The aim of this numerical experiment is to find, among 16 antimony-doped crystals, one whose substitution energy is 3.93 eV within 0.10 eV. The substitution energy is calculated with MACE-MPA-0 in MACE, one candidate at a time.

For each candidate, the change in volume per atom is already known from previous calculations, as the table shows.

```
candidate,crystal structure,defect,change in volume (%)
Mg3TeSeS,P3m1,"Sb-doped, cell of 24 atoms",2.607
GeSn3O8,Immm,"Sb-doped, cell of 24 atoms",1.096
Al3Ga4BAs4N4,P3m1,"Sb-doped, cell of 32 atoms",1.738
MgZnSn2O6,R3,"Sb-doped, cell of 40 atoms",0.104
Al4Bi2O9,Pbam,"Sb-doped, cell of 30 atoms",-0.371
Zn4BeTe4Se,R3m,"Sb-doped, cell of 30 atoms",1.869
Hf3SiO8,Immm,"Sb-doped, cell of 48 atoms",2.747
Si3GeSn2N8,Pm,"Sb-doped, cell of 28 atoms",4.329
MgZn6Te2Se5,R3m,"Sb-doped, cell of 42 atoms",0.363
MgTiB2O6,R-3,"Sb-doped, cell of 40 atoms",0.772
Bi2TeO2,I4/mmm,"Sb-doped, cell of 25 atoms",-0.115
MgCdTe2,P3m1,"Sb-doped, cell of 36 atoms",0.262
Si11Ge,P3m1,"Sb-doped, cell of 48 atoms",0.788
HfSn3S8,R-3m,"Sb-doped, cell of 24 atoms",0.626
Ga4PN3,P-43m,"Sb-doped, cell of 32 atoms",5.648
Ge15Sn,P3m1,"Sb-doped, cell of 48 atoms",0.936
```

Since earlier results for antimony-doped crystals show a higher substitution energy mostly accompanying a larger change in volume per atom, this relation serves as a guide in the search.

The search starts with Sb-doped Hf3SiO8, whose substitution energy is calculated to be 2.71 eV.

Because the last result is too low, we move to Sb-doped Si3GeSn2N8, whose change in volume per atom of 4.329 % is larger. The calculation yields 3.99 eV.

This lies within the tolerance around the target of 3.93 eV, so this crystal is the one sought, found after two runs.